At what share of Ge replaced by Sn does SiGe3O8 (C2/m) arrive at a lattice parameter a of 8.71 Å, give or take 0.02 Å? The search below answers this with PBEsol calculations in the unnamed code. Because runs can only be performed at 0, 33.3, 66.7 and 100 %, the question comes down to choosing among these settings.

At 66.7 %, the opening run comes out at 8.91 Å. The result lies above the target. To find out which way to go, a second run is made at 33.3 %, and it gives 8.84 Å. That moved in the right direction without quite getting there, and a run further on at 0 % gives 8.72 Å. This result is close enough to the target of 8.71 Å, and the search stops.

The table below lists every run described above, in the order in which it was carried out.

```
share replaced (%)  a (Å)
66.7                 8.91
33.3                 8.84
0                    8.72
```